We are given 9 crystals of space group P-4m2 and need one with a formation energy of -2.7474 eV/atom, to within 0.1000 eV/atom. Candidates are calculated one by one using MACE-MPA-0 in MACE 0.3.16. The mean nearest-neighbour distance of each candidate is known from earlier calculations and is listed in the table below.

| candidate | mean nearest-neighbour distance (Å) |
|---|---|
| Hf4SiGeSn2O16 | 1.8779 |
| Zr2HfSnO8 | 2.0722 |
| RbMgScN2 | 2.3428 |
| InAlSb2 | 2.7388 |
| HfNbO4 | 2.0587 |
| Mg2ZnCdO4 | 2.0251 |
| TiNbO4 | 1.9700 |
| AlGa2SbP4 | 2.4208 |
| ZrNbO4 | 2.0695 |

Earlier results for crystals of space group P-4m2 show that those with a larger mean nearest-neighbour distance mostly have a higher formation energy. This guides the choice of the next candidate. The first candidate is Mg2ZnCdO4, whose formation energy comes out as -2.0467 eV/atom. To bring the value down, Hf4SiGeSn2O16 is calculated (mean nearest-neighbour distance 1.8779 Å, smaller): -2.7647 eV/atom. Here we have found the crystal in question, and no further run is needed.